### Finding the pressure that gives AlIn2As2P (Cm) a chosen lattice parameter b

Task: find the pressure at which AlIn2As2P (Cm) has a lattice parameter b of 4.13 Å, give or take 0.01 Å. Each run uses PBE in VASP. We can only run the calculations at 0, 2, 4 and 8 GPa.

To begin, we take 0 GPa. This yields 4.21 Å. So far the value is too high. Since pressure usually shortens the lattice parameters, the search moves to 4 GPa. The result is 4.13 Å. That lies within the tolerance. The search is complete after two runs.